Task: among 9 crystals that contain gallium, find one with a formation energy of -0.51 eV/atom, within 0.05 eV/atom. Each candidate is calculated separately with PBE in CP2K. Below, the known mean atomic mass of each candidate is listed:

| candidate | mean atomic mass (u) |
|---|---|
| V4Ga2PN (P-6m2) | 49 |
| Zn3GaInO6 (R3m) | 43 |
| LiGaS2 (Pmmm) | 35 |
| ScAlGa2O6 (P4/mmm) | 31 |
| Al2GaInO6 (R3) | 33 |
| AlGa2Sb2As (Imm2) | 81 |
| Y2ScGaN4 (R-3m) | 44 |
| Al3GaIn2Sb6 (C2) | 93 |
| Sc2GaN3 (P3m1) | 34 |

Among crystals that contain gallium, earlier results show that a higher mean atomic mass mostly goes with a higher formation energy. We use this to choose the next candidate.

1. Starting with Al3GaIn2Sb6, the result is -0.16 eV/atom.
2. With the value above the target, AlGa2Sb2As is chosen for its lower mean atomic mass of 81 u. It yields -0.23 eV/atom.
3. A straight line through the last two results puts the target at a mean atomic mass of about 33 u. Among the candidates left, Al2GaInO6 comes nearest (33 u), and it gives -2.26 eV/atom.
4. That is too low, so the next candidate should have a higher mean atomic mass: V4Ga2PN, with 49 u. It gives -0.53 eV/atom.

The search among the candidates therefore ends with this crystal, whose result lies within the tolerance.